This search fixes the strain along [100] under uniaxial stress for which SiGeSn2O8 (Pmmm) reaches a band gap of 1.81 eV, give or take 0.01 eV. Calculations: r2SCAN+D3(BJ), VASP 6.6.1. We take structures that were relaxed beforehand with r2SCAN, not with the method of these calculations. The only settings we can calculate are -0.5, 0, +0.5 and +1 %.

At -0.5 % the calculation returns 1.84 eV. At the extreme setting tried first, the value is too high, so only one direction is open. The next run takes 0 % and returns 1.81 eV. That lies close enough to 1.81 eV, and the search ends after two runs.